We wish to know the pressure at which the density of SnO2 (Pa-3) comes to 7.442 g/cm³, give or take 0.010 g/cm³. Calculations with PBE, carried out in GPAW, will settle the question. Runs are available at 0, 2, 4, 6 and 8 GPa only, so the answer must be sought among these settings.

A first calculation at 0 GPa yields 7.300 g/cm³. It is known that pressure raises the density. With the present result too low, that points us towards 4 GPa, and the calculation there gives 7.444 g/cm³. This meets the target of 7.442 g/cm³ within the tolerance, and the search ends after two runs. To hit 7.442 g/cm³ exactly, interpolation between the runs points to a setting of about 3.94 GPa.